**Selection from crystals that contain zinc for a given elastic constant C33**

Goal: among 10 crystals that contain zinc, one with an elastic constant C33 of 84.24 GPa, within 3.00 GPa. Candidates run one by one with PET-MAD-S 1.6+D3(BJ) in UPET 0.3.1.

Each candidate already has a calculated mean nearest-neighbour distance, listed below.

```
candidate   structure  mean nearest-neighbour distance (Å)
Zn4Te3Se          R3m                               2.5563
Zn3CdS4          P3m1                               2.3440
BaZnAsF        P4/nmm                               2.5935
ZnMoN2       P6_3/mmc                               2.1190
Zn4HgSe2S3        R3m                               2.3660
Rb2CaZnF6      P4/mmm                               2.2449
BaZnSbF        P4/nmm                               2.6865
Zn3CdSeS3        P3m1                               2.3522
ZnAlInS4          I-4                               2.3017
Zn2TeS           P3m1                               2.4049
```

The choice is guided by earlier results for crystals that contain zinc: where the mean nearest-neighbour distance is larger, the elastic constant C33 is mostly lower.

Zn3CdSeS3 first: 134.09 GPa.

To bring the result down, Zn2TeS was tried, having a larger mean nearest-neighbour distance of 2.4049 Å. It gives 121.08 GPa.

By a straight line through the last two points, the target lies near 2.5541 Å in mean nearest-neighbour distance. Zn4Te3Se (2.5563 Å) is nearest and gives 98.20 GPa.

Linear estimate from the last two results: mean nearest-neighbour distance about 2.6487 Å. Closest remaining is BaZnSbF, at 2.6865 Å, giving 55.34 GPa.

The last two results, joined by a straight line, reach the target at a mean nearest-neighbour distance of approximately 2.5987 Å. The next candidate is therefore BaZnAsF (2.5935 Å), giving 67.94 GPa.

For the wanted crystal, the search rule and the results so far give a mean nearest-neighbour distance between 2.5563 Å and 2.5935 Å. All untried candidates lie outside this range, so the search ends without a match. Zn4Te3Se came closest, at 98.20 GPa.